### Crystals of space group Amm2 screened by band gap

Calculations with r2SCAN in the unnamed code are used to find which of 13 crystals of space group Amm2 has a band gap of 3.18 eV. Candidates are taken one by one, and a deviation of up to 0.10 eV is accepted.

The known mean atomic masses of the candidates are listed below.

| candidate | mean atomic mass (u) |
|---|---|
| ZrHf2TiN2 | 87 |
| Zr2Hf2TaNbN6 | 75 |
| Cu2AgSn | 88 |
| Zr2HfTiO8 | 45 |
| MgZnSn4O10 | 45 |
| Al2In2BiP3 | 73 |
| MgZr4ZnO10 | 38 |
| Ga3AlAs4 | 67 |
| ZrTi2WSi8 | 50 |
| MgZr2In2CdNi4 | 78 |
| Y2AlRe2Sb | 116 |
| SiGe | 50 |
| Ba2TiSnO6 | 54 |

For crystals of space group Amm2, earlier results show that the band gap is mostly smaller where the mean atomic mass is higher. This helps in choosing which candidate to try.

For a start, MgZr4ZnO10 is taken. Its band gap is 4.81 eV. Too high. The search moves to a higher mean atomic mass and takes Ba2TiSnO6 (54 u). Its result is 2.84 eV. The value lies below the target, so the next candidate needs a lower mean atomic mass. ZrTi2WSi8, with 50 u, gives 0.00 eV. Contrary to the rule of thumb, ZrTi2WSi8 takes the value away from the target. So the mean atomic mass does not settle everything. The search proceeds. Since the value is too low, Zr2HfTiO8 is chosen next for its lower mean atomic mass, 45 u. It gives 3.16 eV. That matches the target of 3.18 eV, so this is the crystal sought. The search stops here.